## Which of the crystals of space group P-4m2 that contain phosphorus has the wanted elastic constant C33

Goal: an elastic constant C33 of 62 GPa, within 3 GPa, among 10 crystals of space group P-4m2 that contain phosphorus. The elastic constant C33 comes from MACE-MPA-0 calculations in MACE 0.3.16, one candidate at a time. For each candidate, the table below lists the mean nearest-neighbour distance from earlier calculations.

```
candidate   mean nearest-neighbour distance (Å)
Ga3CuP2Se2                               2.3968
In2SbP                                   2.6809
InB3P4                                   2.0570
AlIn5P6                                  2.5400
Al2PN                                    2.0494
Ga3CuP2S2                                2.3465
Al3CuP2S2                                2.3374
GaAlP2                                   2.3813
Ga3CuP2Te2                               2.4676
In2PN                                    2.3081
```

For crystals of space group P-4m2 that contain phosphorus, earlier results suggest that a larger mean nearest-neighbour distance mostly goes with a lower elastic constant C33, and the choice of candidates follows this. I start with GaAlP2, which gives 124 GPa. Above target. The next choice is In2SbP, with a larger mean nearest-neighbour distance of 2.6809 Å, giving 63 GPa. The search is complete after two runs, since this crystal is the one that was looked for.